The task is to find, among 16 films that contain indium, a crystal with an electron affinity of 3.86 eV, give or take 0.04 eV. We compute the candidates one by one with PBEsol in Quantum ESPRESSO. Earlier calculations provide the following values of band gap for the candidates.

```
candidate           crystal structure                    film  band gap (eV)
GaInBi2(11-20)                   P3m1                   9.2 Å           0.49
ScInTeS(11-20)                      –  7 Å, Te at the surface           0.76
AlInAsP(11-20)                    R3m                   8.2 Å           1.23
In2SeS(100)                    Pmn2_1                   8.1 Å           0.91
Ga2In3As2P3(11-20)                R3m                   6.1 Å           0.44
AlInSbAs(11-20)                   R3m                   8.7 Å           0.90
In2B2AsP3(11-20)                    –  7 Å, As at the surface           0.55
InSb(110)                 zinc blende                   4.6 Å           1.03
AlIn2As3(100)                   I-4m2                   4.2 Å           1.50
GaIn4Sb2P3(11-20)                 R3m                   6.4 Å           0.37
AlGaInN3(11-20)                  P3m1                   6.5 Å           1.17
In5As3P2(11-20)                   R3m                   6.4 Å           0.43
AlGa2In2As5(100)                 Imm2                   4.1 Å           1.28
Al3In2AsP4(11-20)                 R3m                   6.0 Å           0.54
Ga2InSbP2(100)                  I-4m2                   4.1 Å           0.78
Ga5InN6(10-10)                   P31m                   4.9 Å           1.20
```

In films that contain indium, a smaller electron affinity mostly goes with a larger band gap, according to earlier results. This guides the search.

1. The first candidate is AlGaInN3(11-20). Its electron affinity comes out as 4.33 eV.
2. Above target. AlIn2As3(100) has a larger band gap, 1.50 eV, and gives 3.69 eV.
3. A straight line through the last two results puts the target at a band gap of about 1.41 eV. Of the remaining crystals, AlGa2In2As5(100) comes nearest (1.28 eV). It gives 3.84 eV.

This crystal fits, and the search is done after three runs.